For TaNbC (P3m1), the biaxial strain in the (10-10) plane that gives a volume per atom of 14.21 Å³, within 0.04 Å³, is sought here with r2SCAN in GPAW. Calculations can be carried out only at the following settings: 0, +1.5, +3 and +4.5 %.

At 0 %, the first run gives 13.95 Å³.
It is known that stretching a crystal usually gives it more volume. With the current value too low, the search moves to +1.5 %, and the run returns 14.22 Å³.
That result lies within the tolerance, so the search stops here after two runs.